For BaCu2O2 (I4_1/amd), the task is to tune the biaxial strain in the (100) plane until the volume per atom is 16.83 Å³ to within 0.03 Å³. The calculations were done with PBE in Quantum ESPRESSO. Only -4.5, -3, -1.5 and 0 % are available as settings for the runs, so intermediate values can't be checked directly.

I started at 0 % and got 17.04 Å³. The current value is too high, and stretching a crystal usually gives it more volume. That makes -1.5 % the sensible next step. It gave 16.81 Å³. Good enough, as it's inside the tolerance, and the search ends there. Interpolated between the runs, the setting for exactly 16.83 Å³ is about -1.37 %.